This search looked among 13 crystals that contain antimony for one with a basal-plane lattice thermal conductivity at 300 K of 29.85 W/(m K), within 1.00 W/(m K). Candidates were calculated one after another using PBEsol in VASP 6.6.1. Earlier calculations had already given the transverse speed of sound for every candidate, as shown in the following table.

| candidate | structure | transverse speed of sound (km/s) |
|---|---|---|
| AlIn2Sb3 | I-4m2 | 2.10 |
| LiMgSb | P6_3mc | 2.17 |
| Al4Sb3As | P3m1 | 2.68 |
| Al2GaIn2Sb5 | R3m | 2.19 |
| CsZnSb | P-6m2 | 1.86 |
| Al4Sb3As | R3m | 2.72 |
| AlGa2InSb4 | P3m1 | 2.17 |
| Al2SbP | P3m1 | 3.12 |
| In5Sb3P2 | R3m | 2.04 |
| AlGa2Sb2P | P3m1 | 2.71 |
| Al6SbAs3P2 | P3m1 | 3.31 |
| Al3GaInSb5 | R3m | 2.38 |
| Al3Ga3Sb5As | P3m1 | 2.49 |

Candidates were chosen using a trend seen in earlier results for crystals that contain antimony, where a higher transverse speed of sound mostly came with a higher basal-plane lattice thermal conductivity at 300 K.

1. The first calculation, for CsZnSb, gave a basal-plane lattice thermal conductivity at 300 K of 2.56 W/(m K).
2. The result was below the target, and the next candidate was chosen with a higher transverse speed of sound. This was Al2SbP (3.12 km/s), which gave 29.35 W/(m K).

This crystal satisfied the target within the tolerance, and no further candidates were checked.